Searching among crystals of space group P4/mmm for a target formation energy

We search 11 crystals of space group P4/mmm for one with a formation energy of -1.7996 eV/atom to within 0.1000 eV/atom. Candidates are calculated one after another using MACE-MPA-0 in MACE.

Earlier calculations provide the mean nearest-neighbour distance for every candidate. These values are collected below.

<table>
<tr><th>candidate</th><th>mean nearest-neighbour distance (Å)</th></tr>
<tr><td>Ta5CoMo4</td><td>2.76</td></tr>
<tr><td>ZrRu2PbO6</td><td>2.11</td></tr>
<tr><td>Ti2SnPbSe6</td><td>2.68</td></tr>
<tr><td>PtIrW6</td><td>2.80</td></tr>
<tr><td>MnCuHg2</td><td>2.83</td></tr>
<tr><td>SrCaTa2O6</td><td>2.18</td></tr>
<tr><td>Ni2PdPt</td><td>2.63</td></tr>
<tr><td>BaSrPb2O6</td><td>2.33</td></tr>
<tr><td>BaSr2Hf3O9</td><td>2.24</td></tr>
<tr><td>Sc2AlCo</td><td>2.77</td></tr>
<tr><td>Hf2Co4SiGe</td><td>2.52</td></tr>
</table>

The choice of the next candidate follows a tendency seen in earlier results for crystals of space group P4/mmm, where a larger mean nearest-neighbour distance mostly goes with a higher formation energy. Starting with Ti2SnPbSe6, we obtain a formation energy of -0.5691 eV/atom. With the result above the target, we continue with BaSrPb2O6, whose mean nearest-neighbour distance is smaller at 2.33 Å. It gives -1.7998 eV/atom. This crystal matches the target of -1.7996 eV/atom within the tolerance and is the one that was looked for.